The following question is considered: which of 8 crystals that contain oxygen has a transverse speed of sound of 1.835 km/s, within 0.060 km/s? The transverse speed of sound is obtained with SevenNet-0 in SevenNet 0.13.0, one candidate after another. The table below lists the known mean atomic mass of each candidate.

```
candidate,mean atomic mass (u)
MgAl2Ga2CdO8 (Imm2),32.7
Mg2Zn3CdO6 (Cm),37.8
Si2Sb2O7 (Fd-3m),37.4
CdSi2SnO6 (C2/c),38.3
Zr2GeO6 (C222),39.0
GeSnCO (R3m),54.8
ScTiAl2O6 (R3),24.3
Ti2NbSnO8 (Imm2),36.3
```

The choice is guided by a trend seen in earlier results for crystals that contain oxygen: among them, a higher mean atomic mass mostly goes with a lower transverse speed of sound.

As the first candidate, Mg2Zn3CdO6 is taken. Its transverse speed of sound comes out as 2.770 km/s.

This result is too high, so a crystal with a higher mean atomic mass is taken next: Zr2GeO6, with a mean atomic mass of 39.0 u. It gives 2.376 km/s.

To lower the result, a crystal with a higher mean atomic mass is required, and GeSnCO, with 54.8 u, is selected. It gives 1.823 km/s.

This crystal meets the target of 1.835 km/s within the tolerance and is thus the one that was sought. The search required three runs.